We look among 15 crystals of space group I4_1/amd that contain oxygen for a minimum direct gap of 4.452 eV, within 0.200 eV. The minimum direct gap is computed for a single candidate at a time, using PBEsol in GPAW 26.7.0.

Earlier calculations give the formation energy of each candidate. The table lists them.

| candidate | formation energy (eV/atom) |
|---|---|
| YAsO4 | -2.4303 |
| ZrO2 | -3.5041 |
| MgWO4 | -2.3508 |
| HfSiO4 | -3.2100 |
| TiO2 | -3.1088 |
| HfO2 | -3.5160 |
| LaVO4 | -3.0392 |
| LuAsO4 | -2.3628 |
| BaCu2O2 | -1.3267 |
| BSbO4 | -1.7424 |
| SrCu2O2 | -1.3748 |
| NbBO4 | -2.6909 |
| TaBiO4 | -2.0920 |
| LuPO4 | -3.0306 |
| CaZnO2 | -2.1697 |

Earlier results for crystals of space group I4_1/amd that contain oxygen show a pattern. Those with a higher formation energy mostly have a smaller minimum direct gap. This guides the choice of the next candidate.

The search begins with YAsO4. The calculation gives 3.831 eV. Too low. NbBO4 has a lower formation energy, namely -2.6909 eV/atom, so it comes next. It gives 2.785 eV. Against expectation, NbBO4 moved the value away from the target. The formation energy is only part of the story. We keep looking. To bring the value up, we need a lower formation energy. HfO2 has -3.5160 eV/atom and gives 4.565 eV. This is the crystal the search was looking for.